To find the biaxial strain in the (001) plane at which the band gap of Mg2Si (antifluorite) comes to 0.422 eV, give or take 0.008 eV, I did a series of HSE06 runs in VASP 6.6.1. All structures come from an earlier relaxation with PBEsol. I have -2.4, -1.6, -0.8 and 0 % to choose from when setting up runs, and nothing in between.

The first run, at -1.6 %, gives 0.475 eV. Since the result is too high and I could not yet tell which way to move, I tried 0 %: 0.574 eV. Drawing a straight line through the last two results puts the target near -2.46 %. So next is -2.4 %, giving 0.422 eV. The target of 0.422 eV is met within the tolerance, and the search stops.